**Y3Si6N11 (P4bm): finding the pressure that gives the wanted band gap**

We want the pressure that brings the band gap of Y3Si6N11 (P4bm) to 2.93 eV, give or take 0.01 eV. Calculations with PBEsol, run in Quantum ESPRESSO, are used to find it. Worth bearing in mind that runs are limited to 0, 3, 6, 9 and 12 GPa.

Starting at 0 GPa, the result is 3.02 eV. As the opening run used the end-most setting and the result was too high, the search can only go one way from here. 6 GPa gave 2.98 eV. A straight line through the last two runs reaches the target at about 13.5 GPa. The nearest setting available is 12 GPa, which gives 2.93 eV. This meets the target of 2.93 eV to within the tolerance, and the search ends.